**A search among crystals that contain boron for a given formation energy**

Which of 16 crystals that contain boron has a formation energy of 0.392 eV/atom, within 0.050 eV/atom? To find out, we calculate the formation energy for one candidate after another with PBE+D3(BJ) in Quantum ESPRESSO.

For guidance, the table below gives the known mean atomic mass of each candidate.

```
candidate	mean atomic mass (u)
B2SbN (Cmm2)	39.35
AlB5Sb3N3 (C2)	40.69
AlB5As6 (Amm2)	44.21
AlB6SbN6 (Fmm2)	21.26
MgB2I8 (P-3m1)	96.47
B7SbN8 (Imm2)	19.34
Al2GaBN4 (Amm2)	23.82
Al2BAsN4 (Cm)	24.47
Al3B3As4P2 (Amm2)	39.58
In2B4AsN5 (P3m1)	34.82
B3SbN4 (Pmm2)	26.28
InBBiN (Cm)	87.15
AlB2N3 (Amm2)	15.10
AlBP2 (P-3m1)	24.93
KBH8O7 (P-1)	10.00
B2PN (P3m1)	16.65
```

To pick candidates, we rely on what earlier results for crystals that contain boron show: those with a higher mean atomic mass mostly also have a higher formation energy.

Starting with AlBP2, the formation energy is 0.059 eV/atom. Because the result is too low, we choose AlB5Sb3N3 next, whose mean atomic mass of 40.69 u is higher. Its value is 0.175 eV/atom. Below target. A candidate with a higher mean atomic mass is taken: InBBiN, mean atomic mass = 87.15 u, giving 0.395 eV/atom. This is the crystal we were looking for, so the search ends here, after three runs.